## The density of states near the Fermi level across films with (110) faces: finding a match to a target

The task is to find, among 9 films with (110) faces, a crystal whose density of states near the Fermi level is 0.239 states/eV per atom to within 0.040 states/eV per atom. Candidates are computed one by one with optB88-vdW in SIESTA. From earlier calculations, the candidates have these values of mean nearest-neighbour distance:

| candidate | crystal structure | film | mean nearest-neighbour distance (Å) |
|---|---|---|---|
| YSb(110) | rock salt | 8.7 Å | 3.03 |
| RhO2(110) | rutile | 9.5 Å | 1.96 |
| CdAg2(110) | Immm | 9.8 Å | 2.95 |
| IrTe2(110) | C2/m | 9.3 Å | 2.62 |
| TiMoSi2(110) | P2_1/m | 9.2 Å | 2.48 |
| NiPtRu2(110) | Pmmm | 6.5 Å | 2.55 |
| CoNiCu(110) | Imm2 | 10.1 Å | 2.45 |
| ZnCu(110) | CsCl type | 12.3 Å | 2.55 |
| Ni3Sn4(110) | C2/m | 11.4 Å | 2.58 |

We choose with a rule drawn from earlier results for films with (110) faces: a larger mean nearest-neighbour distance mostly means a lower density of states near the Fermi level.

Our first choice is ZnCu(110). Its density of states near the Fermi level is 0.280 states/eV per atom. To bring the value down, we pick Ni3Sn4(110), whose mean nearest-neighbour distance of 2.58 Å is larger. This yields 0.668 states/eV per atom. Contrary to the rule of thumb, Ni3Sn4(110) takes us further from the target. The mean nearest-neighbour distance is clearly not the only factor, and the search goes on. To bring the value down, we pick CdAg2(110), whose mean nearest-neighbour distance of 2.95 Å is larger. This yields 0.343 states/eV per atom. That is too high, so next we take a crystal with a larger mean nearest-neighbour distance: YSb(110), whose mean nearest-neighbour distance is 3.03 Å. It gives 0.212 states/eV per atom. This result is within the tolerance of the target value, so the search stops, having needed four runs.